Calculations with LDA, performed in SIESTA, are used to find the share of Ni replaced by Ti that brings the density of states near the Fermi level of Al3NiPt (P3m1) to 0.49 states/eV per atom within 0.02 states/eV per atom. Only the settings 0, 33.3, 66.7 and 100 % could be sampled in the runs.

The initial run is performed at 100 % and gives 0.64 states/eV per atom. Since the value at the extreme setting used first was too high, the search was continued on the only remaining side, with 66.7 %. A value of 0.50 states/eV per atom was obtained. This result meets the target within the tolerance. The search was accordingly concluded, two runs having been made in all.